## Screening crystals that contain arsenic by density

This search goes through 12 crystals that contain arsenic, calculating one density at a time with PBE in the unnamed plane-wave code, until one comes within 0.1 g/cm³ of 1.8 g/cm³. The following table shows the known mean atomic mass of each candidate.

| candidate | mean atomic mass (u) |
|---|---|
| GaAs (Pm-3n) | 72.3 |
| ScAl2Sb2As (P6/mmm) | 69.6 |
| InAs (rock salt) | 94.9 |
| Al3BAs4 (P-43m) | 48.9 |
| Sn2As (Cmcm) | 104.1 |
| ScAl3As4 (P6/mmm) | 53.2 |
| Ca3As (P4/mmm) | 48.8 |
| In3Sb2As (I4mm) | 110.5 |
| Ga5As3N2 (C2/m) | 60.1 |
| AlAs2 (R-3m) | 58.9 |
| BiAsSe (P4mm) | 121.0 |
| YAs2 (rutile) | 79.6 |

For crystals that contain arsenic, a higher mean atomic mass has mostly gone together with a higher density in earlier results, and this helps us decide which candidate to try.

For AlAs2, the first candidate, the calculated density is 4.9 g/cm³.

Too high. The next choice is Ca3As, with a lower mean atomic mass of 48.8 u, and it yields 1.8 g/cm³.

That is close enough to 1.8 g/cm³, and the search among the crystals is complete.